### Biaxial strain in the (100) plane needed to reach a target density in NbMo (Cmmm)

For NbMo (Cmmm), the question is which biaxial strain in the (100) plane gives a density of 9.71 g/cm³, within 0.03 g/cm³. Calculations with PBEsol, run in CP2K, are used to answer it. The data set covers the settings -1.5, 0, +1.5 and +3 % and no others.

We begin at 0 %, where the calculation gives 9.53 g/cm³. Because stretching a crystal usually lowers its density, a result that is too low tells us which side to search on. The next run uses -1.5 % and gives 9.70 g/cm³. That result is close enough to the target of 9.71 g/cm³, and no further runs are needed.